The question is which of 8 crystals that contain oxygen reaches a mean nearest-neighbour distance of 1.8857 Å, to within 0.0100 Å. Each candidate is calculated in turn using PBE in VASP 6.6.1.

The mean atomic mass is already known for each candidate and is listed in the table below.

| candidate | structure | mean atomic mass (u) |
|---|---|---|
| Y2TaPO8 | Cm | 43 |
| Ca2AlAuO4 | P4/mmm | 46 |
| Mg4Al6SO12 | I-43m | 21 |
| Ba2Sr2Zr3HfO12 | P-1 | 55 |
| ZnSn2O3 | Cm | 58 |
| Ba2Ca2Cu3HgO8 | P4/mmm | 55 |
| K2Si2Pb2O7 | P-3 | 51 |
| MgMnRh4O8 | F-43m | 44 |

For crystals that contain oxygen, earlier results show that a higher mean atomic mass mostly goes with a larger mean nearest-neighbour distance, and the choice of candidates followed this trend. For the first candidate, MgMnRh4O8, the result is 2.0465 Å. The value lies above the target. The next candidate, Mg4Al6SO12, has a lower mean atomic mass of 21 u and gives 1.8446 Å. Because this is too low, we move to a higher mean atomic mass and calculate Y2TaPO8, whose mean atomic mass is 43 u. This gives 1.8848 Å. This crystal meets the target within the tolerance, which ended the search after three runs.